**Finding the pressure that gives BaAlGeH (P3m1) a desired density**

For BaAlGeH (P3m1), the pressure is sought at which its density comes to 5.17 g/cm³, within 0.03 g/cm³, by means of PBEsol calculations performed with VASP. Calculations are available only at 0, 2, 4 and 8 GPa, so the answer can be given only in terms of these settings.

A first calculation at 8 GPa gives a value of 5.46 g/cm³.

It is established that pressure raises the density. As the value found up to this point is too high, the search continued at 4 GPa, where the calculation gave 5.15 g/cm³.

No further calculation is required, as this result already lies within the tolerance.

Between the runs already made, the value of exactly 5.17 g/cm³ would be reached at roughly 4.26 GPa, according to an interpolation.